This report covers a search for the biaxial strain in the (001) plane that gives SiGeO4 (C2) a density of 2.88 g/cm³ within 0.01 g/cm³, based on PET-MAD-S 1.6 calculations in UPET 0.3.1. No settings other than -0.75, 0, +0.75 and +1.5 % can be run.

Run 1 at 0 %: 2.96 g/cm³. The result so far is too high, and stretching a crystal usually lowers its density. On that basis the search continues with +0.75 %, which returns 2.92 g/cm³. The last two runs, joined by a straight line, point to roughly +1.50 %. Run at +1.5 %: 2.88 g/cm³. That meets the target of 2.88 g/cm³ within the set tolerance, so no further runs are needed.